The aim is to find, among 13 crystals that contain mercury, one whose density of states near the Fermi level is 0.238 states/eV per atom within 0.020 states/eV per atom. Candidates are done one at a time, with PBE+D3 in CP2K. The mean nearest-neighbour distance of each candidate is known from earlier calculations. The table lists it.

| candidate | mean nearest-neighbour distance (Å) |
|---|---|
| Hg3As2 (Pn-3m) | 2.8181 |
| Sr2InTlHg4 (R-3m) | 3.2718 |
| LiHg (CsCl type) | 2.8492 |
| CdHgPF (P-6m2) | 2.4926 |
| BaHg (CsCl type) | 3.5899 |
| CdHgAsF (P-6m2) | 2.5762 |
| LaHg (CsCl type) | 3.3534 |
| Hg3AsP (P-6m2) | 2.6250 |
| Zn2HgSe3 (Immm) | 2.6512 |
| Hg3P2 (Pn-3m) | 2.7250 |
| Ba2CuHgO4 (P4/mmm) | 2.1830 |
| SrHg (CsCl type) | 3.4350 |
| CaHg (CsCl type) | 3.2438 |

For crystals that contain mercury, earlier results link mean nearest-neighbour distance and density of states near the Fermi level. A larger mean nearest-neighbour distance usually comes with a higher density of states near the Fermi level. The next candidate is chosen on this basis.

1. The search starts with Ba2CuHgO4, whose density of states near the Fermi level is 0.092 states/eV per atom.
2. The result lies below the target. Next is CdHgPF, with a larger mean nearest-neighbour distance of 2.4926 Å. It gives 0.144 states/eV per atom.
3. This is below the target. A candidate with a larger mean nearest-neighbour distance is needed, and Hg3AsP (2.6250 Å) is chosen. It gives 0.303 states/eV per atom.
4. A straight line through the last two results reaches the target at a mean nearest-neighbour distance near 2.5709 Å. The closest candidate still left is CdHgAsF (2.5762 Å), which gives 0.158 states/eV per atom.

The expected range for the mean nearest-neighbour distance is 2.5762 Å to 2.6250 Å. It follows from the results so far and the rule that guided the search. No untried candidate lies inside it. The closest result was Hg3AsP's, at 0.303 states/eV per atom. The search ends here.